### Pressure as a means to set the mean nearest-neighbour distance of Si2GeSn (P3m1)

Using tblite with GFN1-xTB, we search for the pressure that brings the mean nearest-neighbour distance of Si2GeSn (P3m1) to 2.425 Å within 0.003 Å. Calculations are available only at 0, 1, 2 and 4 GPa.

We begin at 0 GPa and obtain 2.455 Å. Because pressure usually brings the atoms closer together, a value that is too high points to 1 GPa. It gives 2.445 Å. Continuing beyond the last setting to 2 GPa gives 2.435 Å. Moving further in the same direction, to 4 GPa, yields 2.418 Å. Settings 2 GPa and 4 GPa are neighbours whose results enclose the target of 2.425 Å. Neither is within tolerance, so no setting qualifies. The closest result, 2.418 Å, comes from 4 GPa. A linear estimate places the target at about 3.2 GPa.